**The minimum direct gap of crystals that contain hafnium and the choice of a crystal**

The search covers 12 crystals that contain hafnium, with a minimum direct gap of 3.52 eV, within 0.20 eV, as the aim. One candidate at a time is calculated with r2SCAN in GPAW.

The table below lists the mean nearest-neighbour distance of every candidate, taken from earlier calculations.

```
candidate           mean nearest-neighbour distance (Å)
HfPtSn2Se8 (C2/m)                                  2.60
BaHf2SnO6 (Pmm2)                                   2.16
HfSi2GeO8 (C2)                                     1.66
HfSiO4 (P-42_1m)                                   1.84
HfGe (zinc blende)                                 2.63
HfO2 (P4_2/mnm)                                    2.09
Hf3Ge3N8 (C2)                                      1.89
Zr3HfSe8 (P-43m)                                   2.67
HfSi2O6 (C2)                                       1.66
HfO2 (rutile)                                      2.09
HfGeO4 (I4_1/a)                                    1.84
NaLaHfTiO6 (F-43m)                                 2.13
```

For crystals that contain hafnium, earlier results show that a larger mean nearest-neighbour distance mostly goes with a smaller minimum direct gap, and this guides the choice.

1. The first candidate is HfGe, with a minimum direct gap of 0.42 eV.
2. The result is too low, which points to a smaller mean nearest-neighbour distance. The next candidate is therefore HfO2 (rutile), with a mean nearest-neighbour distance of 2.09 Å, and it gives 4.48 eV.
3. The last two results, joined by a straight line, point to a mean nearest-neighbour distance of about 2.22 Å. Of the remaining crystals, BaHf2SnO6, with 2.16 Å, is closest and gives 3.63 eV.

This crystal matches the target, and the search ends here.